Among 13 crystals that contain boron, I wanted one with an estimated Vickers hardness of 17.3 GPa, to within 1.0 GPa. The estimated Vickers hardness was calculated with GFN1-xTB in tblite for one candidate at a time. For each candidate, the mean nearest-neighbour distance from earlier calculations is as follows.

| candidate | structure | mean nearest-neighbour distance (Å) |
|---|---|---|
| BP | R-3m | 1.854 |
| B6SbAsP4 | C222 | 2.010 |
| B4AsN3 | P-43m | 1.691 |
| B5SbP4 | Imm2 | 1.994 |
| B6AsP5 | Cm | 1.983 |
| B4As3N | P-43m | 1.844 |
| B8P3N5 | Cm | 1.673 |
| Al3BAs2P2 | Pmm2 | 2.285 |
| BAs | zinc blende | 2.039 |
| B4P3N | Cm | 1.804 |
| Al5B2As5P2 | R3m | 2.253 |
| B3AsPN | Cm | 1.766 |
| B5SbAs2P2 | Imm2 | 2.030 |

In earlier results for crystals that contain boron, the estimated Vickers hardness is mostly lower when the mean nearest-neighbour distance is larger. This trend guides the choice. First candidate: B5SbP4, with 18.4 GPa. Since the result is above the target, I picked B5SbAs2P2, with a larger mean nearest-neighbour distance of 2.030 Å. Its result is 17.7 GPa. This crystal is the match, and the search is finished after two runs.